Among 12 crystals that contain indium, one was sought with a bulk modulus of 79.28 GPa, within 4.00 GPa. The PBEsol calculations, run in VASP 6.6.1, took one candidate at a time. Below are the candidates together with their formation energy, as found in earlier calculations.

| candidate | structure | formation energy (eV/atom) |
|---|---|---|
| AlIn2SbAs2 | P3m1 | -0.1713 |
| Y2GaInO6 | R3 | -2.6801 |
| Al2In2AsP3 | Pm | -0.3384 |
| Al2InP3 | P3m1 | -0.4283 |
| GaInBP3 | P3m1 | -0.0221 |
| In4SbAsP2 | P-4m2 | -0.1355 |
| YAlGaInO6 | R3 | -2.5747 |
| AlIn2SbAs2 | Cm | -0.1918 |
| In2CdSiAs4 | I-42m | -0.1409 |
| Al2GaIn2Sb5 | R3m | -0.0777 |
| ScInN2 | I4_1/amd | -0.9185 |
| In3BSb4 | P-43m | 0.1700 |

Earlier results for crystals that contain indium showed that those with a higher formation energy mostly had a lower bulk modulus, and this guided the choice.

First came AlIn2SbAs2 (Cm), and its bulk modulus turned out to be 54.60 GPa.

The result fell short, so a crystal with a lower formation energy came next. ScInN2, at -0.9185 eV/atom, gave 193.99 GPa.

Fitting a straight line to the two latest results gave a formation energy of about -0.3205 eV/atom. The nearest remaining candidate, Al2In2AsP3 with -0.3384 eV/atom, yielded 72.17 GPa.

A straight line through the last two results put the target at a formation energy of about -0.3723 eV/atom. Of the remaining candidates, Al2InP3 came nearest, with -0.4283 eV/atom, and it gave 79.07 GPa.

This crystal met the target, and the search ended there.